Calculations with PBE+D3(BJ) (GPAW 26.7.0) were used to establish which pressure brings the lattice parameter a of VBiSe4 (Cm) to 11.7119 Å, with a tolerance of 0.0100 Å. Only the settings 0, 0.5, 1 and 2 GPa were accessible in the calculations.

At 0.5 GPa, the initial value is 11.7411 Å. Given that pressure usually shortens the lattice parameters, and that the value so far is too high, the next setting is 2 GPa. It gives 11.5972 Å. From a straight line through the two most recent results, the target should be met at roughly 0.80 GPa. At 1 GPa, the nearest available setting, the result is 11.6876 Å. The settings 0.5 GPa and 1 GPa are neighbours among those available, and the target of 11.7119 Å lies between their results. Neither result is within the tolerance, however. The closer of the two is 1 GPa, with 11.6876 Å, and a straight line between the two results reaches 11.7119 Å at about 0.77 GPa.